At which pressure does the density of Na4SrTe2F2 (P4/mmm) come to 3.501 g/cm³, within 0.050 g/cm³? Calculations with SevenNet-0+D3(BJ) in SevenNet answer this. Only the settings 0, 1, 2 and 4 GPa can be used for the calculations.

A first run at 0 GPa gives 2.807 g/cm³. With the result too low, the choice of the next setting follows from the fact that pressure raises the density. Running 1 GPa gives 3.243 g/cm³.

A straight line through the last two runs reaches the target at about 1.6 GPa. The nearest available setting is 2 GPa, which gives 3.414 g/cm³. The result moved toward the target but did not reach it. Continuing in the same direction, the run at 4 GPa gives 3.661 g/cm³. The target of 3.501 g/cm³ falls between the results of neighbouring settings 2 GPa and 4 GPa. Neither of these is within the tolerance, and there is no setting in between, so the search stops here. The closer of the two is 2 GPa, with 3.414 g/cm³. On a straight line between the two results, 3.501 g/cm³ would be reached at about 2.7 GPa.

The runs discussed so far are summarized below, in the sequence in which they were performed.

| pressure (GPa) | density (g/cm³) |
|---|---|
| 0 | 2.807 |
| 1 | 3.243 |
| 2 | 3.414 |
| 4 | 3.661 |